## Finding the strain along [111] under uniaxial stress that gives SrGe2PbO6 (Fm-3m) the wanted volume per atom

This entry searches for the strain along [111] under uniaxial stress at which the volume per atom of SrGe2PbO6 (Fm-3m) is 11.45 Å³, allowing 0.01 Å³. vdW-DF3-opt2 calculations in Quantum ESPRESSO supply the values. The calculations can be set up at -1.5, -0.75, 0, +0.75 and +1.5 %, and at no other settings.

I start at 0 %, which gives 11.35 Å³. So far the result is too low. It is known that stretching a crystal usually gives it more volume. That points to +0.75 % as the next setting, and it gives 11.40 Å³. The straight line through the two latest points crosses the target at roughly +1.50 %. At +1.5 %, the nearest setting, the value is 11.46 Å³. That is close enough to the target of 11.45 Å³, and the search stops after three runs.